Here are 10 crystals of the ReO3 type. We want one whose maximum zone-centre phonon frequency without LO shift comes to 340 cm⁻¹, within 10 cm⁻¹. Candidates are calculated one after another with r2SCAN in the unnamed code.

Previous work has computed the volume per atom for each candidate. The table collects these values.

| candidate | volume per atom (Å³) |
|---|---|
| MoO3 | 13.606 |
| Au3N | 19.630 |
| Cu3N | 13.575 |
| OsO3 | 12.966 |
| Na3N | 26.104 |
| WO3 | 13.679 |
| Cu3P | 20.447 |
| Li3N | 14.396 |
| ReO3 | 13.147 |
| Cu3As | 23.238 |

Among crystals of the ReO3 type, a larger volume per atom usually goes with a lower maximum zone-centre phonon frequency without LO shift. The search uses this as a guide.

The first calculation is for MoO3. It yields 527 cm⁻¹.

This is above the target. A candidate with a larger volume per atom should help, and Au3N has one, at 19.630 Å³. Its result is 440 cm⁻¹.

The result is too high. The next pick is Cu3As, with a larger volume per atom of 23.238 Å³. It returns 337 cm⁻¹.

It lies within the tolerance, so this is the crystal that was sought. The search took three runs.